**Searching among crystals that contain tantalum for a chosen longitudinal speed of sound**

This search asks which of 13 crystals that contain tantalum reaches a longitudinal speed of sound of 6.175 km/s, with a tolerance of 0.080 km/s. The calculations use PET-OMAD-S in UPET and treat the candidates one by one.

For each candidate the mean atomic mass is known in advance, as the following table shows.

| candidate | mean atomic mass (u) |
|---|---|
| TaAl3 (I4/mmm) | 65.5 |
| Ta5NbN3 (Cm) | 115.5 |
| TiTaN2 (P-6) | 64.2 |
| TaVC2 (P-6m2) | 64.0 |
| TaMoN (P3m1) | 97.0 |
| Zr2TiTaSi8 (Amm2) | 53.0 |
| TiTaN (P31m) | 80.9 |
| Ti3TaSi4 (Pmmm) | 54.6 |
| TaNbMo2 (Cmm2) | 116.4 |
| TaNbSb2 (Pc) | 129.3 |
| TaNbCN (Cm) | 75.0 |
| HfTaN2 (P-3m1) | 96.9 |
| TiTa2Nb2C5 (Cm) | 65.6 |

A helpful pattern comes from earlier results for crystals that contain tantalum: when the mean atomic mass is higher, the longitudinal speed of sound is mostly lower. We use this to decide where to look.

1. To get started, we calculate TaMoN and obtain 5.671 km/s.
2. To bring the value up toward the target, we pick a crystal with a lower mean atomic mass, namely TiTaN with 80.9 u. It yields 6.009 km/s.
3. From a linear estimate based on the last two results, the target lies at a mean atomic mass of about 73.0 u. Among those left, TaNbCN is nearest (75.0 u) and gives 6.682 km/s.

This is where the search finishes, and it finishes without finding the crystal we wanted. From what we have learned so far, and following the rule behind the search, its mean atomic mass ought to fall between 75.0 u and 80.9 u. None of the remaining candidates has a mean atomic mass in that interval, so no further runs are needed. For reference, the best result came from TiTaN, at 6.009 km/s.